The question is this. At what strain along [100] under uniaxial stress does the volume per atom of Zn4TeSe2S (I-4) reach 22.963 Å³, within 0.007 Å³? We answer it with PET-OMAD-S calculations in UPET. Only a fixed set of settings is allowed: 0, +0.75, +1.5 and +2.25 %.

To begin, we take 0 %. This yields 22.836 Å³. The result so far is too low. Physics gives a guide here: stretching a crystal usually gives it more volume. Following it, we choose +1.5 % and obtain 22.922 Å³. A straight line through the last two runs reaches the target at about +2.22 %. The nearest setting available is +2.25 %. It gives 22.967 Å³. The result falls within the tolerance. No further runs are needed.